At which biaxial strain in the (001) plane does the mean nearest-neighbour distance of Fe3RhN (Pm-3m) come to 2.0808 Å, within 0.0005 Å? Calculations with PBE in VASP answer this. Runs are available only at the following settings: -1, -0.5, 0, +0.5 and +1 %.

The search starts at 0 %, which gives 2.0793 Å. Going to +0.5 % is the natural next step, because the value is too low and stretching a crystal usually moves its atoms apart. The run at +0.5 % gives 2.0807 Å. That is within the tolerance, so the search ends here.